## Searching crystals of space group Immm for a given volume per atom

Target: a volume per atom of 11.358 Å³, within 0.800 Å³. Candidates: 12 crystals of space group Immm. Each is calculated in turn with PBE, using VASP 6.6.1.

The table lists the known mean atomic mass of each candidate.

```json
[
  {"candidate": "Dy6InCo2", "mean atomic mass (u)": 134},
  {"candidate": "Sm6GaCo2", "mean atomic mass (u)": 121},
  {"candidate": "ZrCrGe2", "mean atomic mass (u)": 72},
  {"candidate": "CoW2B2", "mean atomic mass (u)": 90},
  {"candidate": "TaV2C3", "mean atomic mass (u)": 53},
  {"candidate": "ZrSi2SnO8", "mean atomic mass (u)": 33},
  {"candidate": "Al6Co", "mean atomic mass (u)": 32},
  {"candidate": "GaIn2Te3", "mean atomic mass (u)": 114},
  {"candidate": "Mg2HgO3", "mean atomic mass (u)": 50},
  {"candidate": "ZrNb2N3", "mean atomic mass (u)": 53},
  {"candidate": "Cs2TaAsP", "mean atomic mass (u)": 111},
  {"candidate": "YFe10W2", "mean atomic mass (u)": 78}
]
```

For crystals of space group Immm, a higher mean atomic mass has mostly gone with a larger volume per atom in earlier results, and the choice follows this.

First candidate: GaIn2Te3, with 29.493 Å³.

Since the value is too high, the next candidate has a lower mean atomic mass: Mg2HgO3, with 50 u. Result: 11.641 Å³.

This crystal meets the target 11.358 Å³, and the search ends.